## Searching crystals that contain germanium for a given minimum direct gap

Among 13 crystals that contain germanium I want to find one with a minimum direct gap of 1.32 eV, within 0.10 eV. The minimum direct gap is computed with PBEsol in Quantum ESPRESSO 7.5 for one candidate after another.

I start from the mean nearest-neighbour distance of the candidates, which is known from earlier calculations:

```
candidate         structure  mean nearest-neighbour distance (Å)
ZrSi2GeO8              C2/m                                1.828
In2GeSnO7                Cm                                1.890
Y2MoGeS8              I-4m2                                2.295
Y2SiGeO7                 Cm                                1.783
Ge2N2O                 Imm2                                1.794
Hf2SiGeO8              Cmm2                                1.873
Si7Ge                 P-4m2                                2.359
GeSiO3     cubic perovskite                                1.936
TiGeC2                 P3m1                                1.995
Zr2HfGeO8              Pmm2                                2.004
Si3Ge3N8                 Pm                                1.770
Si3GeO8                  P3                                1.626
SiGeO4             P2_12_12                                1.807
```

Among crystals that contain germanium, a larger mean nearest-neighbour distance has mostly gone with a smaller minimum direct gap in earlier results, so I let that steer the search.

To begin, I calculate In2GeSnO7 and obtain a minimum direct gap of 1.80 eV.

The result is too high. The next candidate should have a larger mean nearest-neighbour distance, so I take GeSiO3, with 1.936 Å, and obtain 2.39 eV.

The result for GeSiO3 moved away from the target, against the rule of thumb, so the mean nearest-neighbour distance is not all that matters. I carry on with the search. Since the value lies above the target, I choose a crystal with a larger mean nearest-neighbour distance. This is TiGeC2 (1.995 Å), which gives 1.37 eV.

This is near enough to 1.32 eV, and I take this crystal as the one sought.